Question: which of 12 crystals of four elements has a minimum direct gap of 3.22 eV, within 0.10 eV? The minimum direct gap is calculated with rSCAN in GPAW 26.7.0, one candidate at a time. The crystal structures come from an earlier relaxation with PBEsol.

The mean atomic mass of each candidate is already known:

| candidate | mean atomic mass (u) |
|---|---|
| Cs2ScTlCl6 (Fm-3m) | 73 |
| LuGa2InO6 (Cm) | 53 |
| GaIn3SbP3 (Pmm2) | 79 |
| Ca2TiSnO6 (Pmm2) | 34 |
| Cs4HfGeCl12 (R-3m) | 67 |
| Sc2AlGa3N6 (P3m1) | 34 |
| NaLiNb2O6 (R3) | 31 |
| HfTiPb2O6 (P4mm) | 74 |
| ScAl2InSe6 (R3) | 69 |
| AlGaIn2Sb4 (Pmm2) | 102 |
| ZnCd2SeS2 (Imm2) | 72 |
| SrHfAl2O6 (P4/mmm) | 42 |

For crystals of four elements, earlier results indicate that the minimum direct gap is mostly smaller where the mean atomic mass is higher. The search uses this to decide which candidate to try.

Run 1 is ZnCd2SeS2. Its minimum direct gap comes out as 1.60 eV.

Below the target. A lower mean atomic mass is needed, so SrHfAl2O6 comes next, with 42 u. Its result is 3.22 eV.

This is the crystal searched for. The search ends.